## The search for a given ionisation energy among films with (010) faces

This section searches 8 films with (010) faces for one whose ionisation energy equals 5.1 eV, allowing a deviation of 0.1 eV. Each candidate is calculated separately in VASP with r2SCAN. Prior to these calculations, the crystal structures were relaxed with PBE. The following table lists the band gap of the candidates, taken from earlier calculations.

```
candidate         crystal structure                    film  band gap (eV)
BiSI(010)                      Pnma                   8.3 Å            2.4
Al5SbAs3P(010)                 Imm2                   4.1 Å            1.7
AlGa2SbAs2(010)                  Cm                   8.4 Å            1.2
Y3Sc2InN6(010)                    –   7 Å, Y at the surface            1.2
MgSiSb2(010)                 Pna2_1                  13.5 Å            1.0
SnSiO4(010)                    Cmmm                   9.8 Å            1.7
Al2GaP3(010)                   Imm2                  11.7 Å            1.6
La2YSc2InN6(010)                  –  7 Å, La at the surface            0.6
```

Earlier results for films with (010) faces show that those with a larger band gap mostly also have a higher ionisation energy. This tendency guides the choice of candidates here. Starting with Al2GaP3(010), the calculated ionisation energy is 5.8 eV. To lower the result, a candidate with a smaller band gap is selected, namely AlGa2SbAs2(010) (1.2 eV). It yields 5.2 eV. With this result, the crystal sought has been found, the target of 5.1 eV having been met after two runs.